At which biaxial strain in the (11-20) plane does the density of MgCdHgSe3 (P3m1) reach 5.44 g/cm³, within 0.01 g/cm³? MACE-MPA-0 calculations in MACE 0.3.16 answer this. Calculations are available only at the following settings: -1.6, -0.8, 0, +0.8 and +1.6 %.

A first run is made at 0 %. It gives 5.39 g/cm³. The value so far is too low. Since stretching a crystal usually lowers its density, the next run uses -1.6 %, which gives 5.49 g/cm³. The last two runs, joined by a straight line, meet the target at about -0.80 %. The run at -0.8 %, the nearest available, gives 5.44 g/cm³. With this value inside the tolerance, the search is complete after three runs.